This search looks among 14 crystals that contain gold for a longitudinal speed of sound of 3.92 km/s within 0.06 km/s. Candidates are taken one by one, and each is calculated with MACE-MPA-0 in MACE. The table below gives the volume per atom for each candidate, taken from earlier calculations.

```
candidate,volume per atom (Å³)
Ba3Au2O6 (I4/mmm),17.566
MgScAu6 (P-6m2),18.185
Ni6Cu2AuSn3 (Immm),13.852
AuRhSn2 (P-3m1),21.268
ZnGaAu (half-Heusler),19.273
InCu3Au3Sn5 (P3m1),21.588
ScCrAu2O4 (P-3m1),13.398
CeAuBiSb (Pmm2),26.140
In2NiCu2Au (P3m1),15.841
La3Au3As4 (I-43d),24.285
In2Au2Sn (P-3m1),24.656
BaYAu2O5 (P4/mmm),15.436
Al12Ag3Au (Im-3m),16.568
LuAuSn (half-Heusler),24.397
```

We can use a trend from earlier results for crystals that contain gold: those with a larger volume per atom mostly show a lower longitudinal speed of sound.

We start with Al12Ag3Au, which gives 4.19 km/s.

The value is too high. MgScAu6, whose volume per atom is larger at 18.185 Å³, comes next and gives 3.25 km/s.

From a straight line through the two most recent results, the target corresponds to a volume per atom of about 17.032 Å³. The closest remaining crystal is Ba3Au2O6 (17.566 Å³), with a result of 3.86 km/s.

This matches the target of 3.92 km/s within the tolerance, so this crystal is the one we were looking for, found after three runs.